### A crystal with a specified shear modulus from among crystals of space group R3m

The aim was to identify, among 12 crystals of space group R3m, a crystal whose shear modulus is 159 GPa to within 3 GPa, with each candidate calculated in turn by PBEsol in VASP 6.6.1. The mean nearest-neighbour distance of each candidate is known from earlier calculations and is listed in the following table.

| candidate | mean nearest-neighbour distance (Å) |
|---|---|
| BeCdSeS | 2.229 |
| NaPTeSe | 2.740 |
| MgZnTe2 | 2.671 |
| NbAg3Te3Se | 2.598 |
| Al5Sb3P2 | 2.489 |
| BeHgS2 | 2.193 |
| Hg2TeSe | 2.700 |
| Al3BAs4 | 2.313 |
| TiWN | 2.079 |
| B12SbP | 1.791 |
| AlIn3Sb2P2 | 2.610 |
| SrZrO2 | 2.133 |

For crystals of space group R3m, earlier results indicate that the shear modulus is mostly lower where the mean nearest-neighbour distance is larger. We use this to guide the choice. We began with NaPTeSe, whose shear modulus comes out as 24 GPa. With the result below the target, we turned to TiWN, whose mean nearest-neighbour distance of 2.079 Å is smaller, and found 88 GPa. The value lies below the target, and the next candidate, B12SbP, has a smaller mean nearest-neighbour distance of 1.791 Å. It yields 158 GPa. With this result, the search has found the crystal it was looking for, after three runs.